Runs with CHGNet 0.3.0+D3(BJ) in the chgnet package determine at which biaxial strain in the (010) plane the in-plane stress of AlInO3 (Imma) comes to 3.56 GPa, within 0.80 GPa. Calculations can be run at -2, -1, +1 and +2 % only.

A first run at -1 % yields -4.09 GPa.

The value so far is too low. Since more stretching needs more tensile stress, the next run uses +2 %, which gives 6.85 GPa.

Taking the last two runs as a straight line, the target falls at about +1.1 %. The closest setting available, +1 %, yields 3.51 GPa.

That is close enough to the target, so the search stops here.